# Crystals of three elements screened for maximum zone-centre phonon frequency without LO shift

The task is to find which of 13 crystals of three elements has a maximum zone-centre phonon frequency without LO shift of 262.3 cm⁻¹, within 20.0 cm⁻¹. The maximum zone-centre phonon frequency without LO shift is calculated for one candidate at a time with LDA in GPAW. Values of volume per atom for each candidate, from earlier calculations, are listed below.

```
candidate              volume per atom (Å³)
Pb3SeS2 (P-3m1)                      25.675
NaTlF4 (R-3m)                        12.738
Ti2CuRu (P4/mmm)                     13.620
MgHgS2 (P-4m2)                       23.161
NaAuS (P6_3/mmc)                     19.643
YNbO4 (P-4m2)                        10.858
BaCa2Sb2 (P-3m1)                     36.250
HfSiC2 (P3m1)                        12.719
HfPtSi (half-Heusler)                18.014
Si2CO6 (C222)                        11.472
Ga3SbAs2 (I-4m2)                     24.049
MgZnCu2 (Heusler)                    12.810
ZrPI (P3m1)                          25.412
```

For crystals of three elements, earlier results indicate that a larger volume per atom mostly goes with a lower maximum zone-centre phonon frequency without LO shift. The next candidate is chosen on this basis.

For YNbO4, the first candidate, the calculated maximum zone-centre phonon frequency without LO shift is 667.0 cm⁻¹.

The result exceeds the target. The next candidate has a larger volume per atom: NaAuS (19.643 Å³), which gives 180.1 cm⁻¹.

A linear estimate from the last two results gives a volume per atom of roughly 18.160 Å³. The closest remaining candidate is HfPtSi (18.014 Å³), with a result of 267.4 cm⁻¹.

The result matches the target, which identifies this crystal as the one sought and ends the search.